# Determination of the pressure that sets the volume per atom of W3MoO12 (Pmm2)

To find the pressure giving W3MoO12 (Pmm2) a volume per atom of 13.541 Å³ (tolerance 0.050 Å³), a series of r2SCAN calculations was run in VASP. Calculations are available only at the following settings: 0, 4, 8 and 12 GPa.

At 0 GPa, the calculated value is 14.034 Å³. Given that the present value is too high and that pressure lowers the volume per atom, the appropriate next setting is 8 GPa. It gives 13.429 Å³. The target is bracketed by 0 GPa and 8 GPa. A run at 4 GPa, which lies between the two, gives 13.698 Å³. Of the available settings, 4 GPa and 8 GPa are neighbours whose results lie on either side of the target of 13.541 Å³, both outside the tolerance. 8 GPa gives the closest value, 13.429 Å³. The target would be reached at about 6.3 GPa on a straight line between the two results.